We seek the volume per atom at which the pressure of HfN (rock salt) equals 7.8 GPa to within 0.5 GPa. The calculations use PBEsol+D3(BJ) as implemented in the unnamed plane-wave code. Runs are limited to 10.734, 10.878, 10.957, 11.405, 11.528 and 11.628 Å³, and no intermediate settings are available.

The first run, at 10.957 Å³, gives 6.3 GPa. Physically, a smaller volume means a higher pressure. As the value so far is too low, the next run was made with 10.734 Å³, which yields 13.3 GPa. Drawing a straight line through the two most recent points gives about 10.909 Å³ for the target. The closest setting we can use is 10.878 Å³, and it yields 8.7 GPa. The settings 10.878 Å³ and 10.957 Å³ are neighbours, and their results bracket the target of 7.8 GPa. Neither result is within the tolerance, so no setting satisfies the search. The best available is 10.878 Å³, which gives 8.7 GPa, while a linear estimate places the target at about 10.908 Å³.

All runs mentioned in this section appear in the table that follows, arranged in the order of their execution.

\begin{tabular}{lr}
\hline
volume per atom (Å³) & pressure (GPa) \\
\hline
10.957 & 6.3 \\
10.734 & 13.3 \\
10.878 & 8.7 \\
\hline
\end{tabular}